For Sb2Se3 (Pnma), we seek the biaxial strain in the (010) plane that brings the volume per atom to 27.324 Å³, allowing a deviation of 0.060 Å³. The values come from unnamed-code calculations with r2SCAN+D3(BJ). Calculations are available at -3, -2, -1 and 0 % and at no other settings.

At 0 %, the starting point, the result is 27.713 Å³. The value so far is too high. Since stretching a crystal usually gives it more volume, the next setting is -1 %, which gives 27.285 Å³. The target of 27.324 Å³ is thereby met within the tolerance, after two runs in all.